Here we search 13 crystals with the wurtzite structure for a minimum direct gap of 10.75 eV within 0.20 eV. We run PBE0@PBE calculations in GPAW, one candidate after the other. Keep in mind that the structures were not relaxed with the same method: the relaxation was done with PBEsol.

To guide the search we use the mean atomic mass, already known for each candidate and listed below.

| candidate | mean atomic mass (u) |
|---|---|
| BeS | 20.5 |
| LiCl | 21.2 |
| AlAs | 51.0 |
| SiC | 20.0 |
| GaN | 41.9 |
| CdTe | 120.0 |
| MgSe | 51.6 |
| BAs | 42.9 |
| BP | 20.9 |
| SnC | 65.4 |
| LiF | 13.0 |
| AlN | 20.5 |
| CdSe | 95.7 |

For crystals with the wurtzite structure, earlier results give a useful rule: the mean atomic mass and the minimum direct gap mostly move in opposite directions, so a higher mean atomic mass points to a smaller minimum direct gap. We let this guide the search.

The first candidate is GaN, and its minimum direct gap comes out as 3.86 eV. Since we are below the target, we move to a lower mean atomic mass. The candidate is SiC (20.0 u), and it gives 5.73 eV. The result is below the target, so the next candidate should have a lower mean atomic mass. We take LiF, whose mean atomic mass is 13.0 u, and get 10.64 eV. That is within the tolerance, so this crystal is the one we wanted.